Using PBE in GPAW 26.7.0, we searched for the pressure at which the volume per atom of PdO (P4_2/mmc) came to 12.0 Å³, within 0.1 Å³. We were able to run the calculations at 0, 5, 10 and 15 GPa and at no other settings.

At 0 GPa, the first calculation gave 13.0 Å³. At this point the value was too high. From physics, pressure lowers the volume per atom. Following this, 5 GPa was run next and gave 12.6 Å³. The last step had gone in the right direction but not far enough, so the next run was at 10 GPa, further on. This gave 12.3 Å³. A linear estimate based on the last two runs gave about 15.0 GPa. The run at the nearest available setting, 15 GPa, gave 12.0 Å³. This result was close enough to the target of 12.0 Å³, and the search was stopped after four runs.

The runs were recorded in the table below in the same order as they were made.

| pressure (GPa) | volume per atom (Å³) |
|---|---|
| 0 | 13.0 |
| 5 | 12.6 |
| 10 | 12.3 |
| 15 | 12.0 |